For Sb2Te2S (Cm), we look for the pressure at which the volume per atom comes to 28.864 Å³, allowing 0.200 Å³ either way. We use r2SCAN+D3(BJ) in VASP for each calculation. The available settings are 0, 1.5, 3, 4.5 and 6 GPa, and runs can only be done at these values.

We start at 0 GPa and get 30.733 Å³.

The value so far is too high. Since pressure lowers the volume per atom, the next run uses 1.5 GPa, and it gives 28.890 Å³. That is close enough to the target of 28.864 Å³, so the search stops here after two runs.